For NbAs (I4_1md), the shear strain between [001] and [110] is sought at which the mean nearest-neighbour distance equals 2.6133 Å to within 0.0009 Å. Each run uses r2SCAN in the unnamed plane-wave code. Calculations are available only at 0, +1.12, +2.25 and +3.38 %.

The search begins at 0 %, with a result of 2.6252 Å. With the extreme setting already giving too high a value, only settings in one direction are left to test. Next is +2.25 %, with a result of 2.6133 Å. This run is within the tolerance, and the search concludes after two runs.